Which of 10 films with (110) faces has a minimum direct gap of 2.32 eV, within 0.09 eV? To answer this, the minimum direct gap is computed with PBEsol, using Quantum ESPRESSO 7.5, for one candidate at a time. Earlier calculations give the mean nearest-neighbour distance of each candidate, as listed in the following table.

```
candidate,crystal structure,film,mean nearest-neighbour distance (Å)
SrCaPCl(110),P4/mmm,12.1 Å,2.847
ZrHfO4(110),I4_1/a,5.4 Å,2.056
Ba2YNbO6(110),Fm-3m,8.9 Å,2.146
PbO2(110),rutile,7.1 Å,2.125
MgO(110),rock salt,8.9 Å,2.035
ZnBeO2(110),I-42d,7.5 Å,1.677
CaC2(110),I4/mmm,16.2 Å,1.688
ZrTiO4(110),Pmc2_1,10.7 Å,1.876
SnPbTe2(110),P4/mmm,12.7 Å,3.002
InAs(110),zinc blende,10.8 Å,2.623
```

The choice is guided by earlier results for films with (110) faces, in which a larger mean nearest-neighbour distance was mostly accompanied by a smaller minimum direct gap.

The first candidate is ZrTiO4(110), whose minimum direct gap comes out as 3.18 eV. The result lies above the target, so the search turns to Ba2YNbO6(110), whose mean nearest-neighbour distance of 2.146 Å is larger. Its calculated value is 2.36 eV. This crystal meets the target of 2.32 eV within the tolerance, and the search ends after two runs.